We want the shear strain between [1-100] and [0001] at which In2O3 (R-3c) has a mean nearest-neighbour distance of 2.1275 Å, give or take 0.0005 Å, and find it with PBEsol in the unnamed code. Only the settings 0, +1.5, +3 and +4.5 % are available for runs.

The search begins with a run at 0 %, giving 2.1306 Å. With the first run at the end of the available range and its result too high, the search can only move one way. Next is +1.5 %, which gives 2.1272 Å. That is close enough to the target of 2.1275 Å, and the search stops after two runs. By interpolation between the runs, exactly 2.1275 Å would fall at about +1.37 %.